For SiC (zinc blende), we search for the pressure that gives a shortest interatomic distance of 1.882 Å, within 0.001 Å, using r2SCAN as implemented in the unnamed plane-wave code. We compute this quantity only at -2, -1, 0, 0.3, 0.7, 1.5, 3, 5, 7.5 and 10 GPa.

We start at 0 GPa and obtain 1.886 Å. With the current value too high, we turn to 0.3 GPa, because pressure usually brings the atoms closer together. This run yields 1.885 Å. A linear estimate from the last two runs puts the target near 1.20 GPa, so we run at 1.5 GPa, the closest available setting, and obtain 1.882 Å. This run satisfies the tolerance and completes the search.